**Tuning the strain normal to the plane of TaW4Si9Ge (I4mm) by biaxial strain in the (001) plane**

For TaW4Si9Ge (I4mm), the strain normal to the plane should reach 0.5 %, give or take 0.1 %. The setting varied is the biaxial strain in the (001) plane, and each run uses PET-OMAD-S in UPET 0.3.1. Runs are available only at the following settings: -1, -0.5, +0.5 and +1 %.

The first run, at -0.5 %, gives 0.2 %. At this point the value is too low. We know that a crystal that is stretched in a plane usually gets thinner across it. Following that, the next choice is -1 %, and the result is 0.5 %. This is close enough to 0.5 %, so no further runs are needed.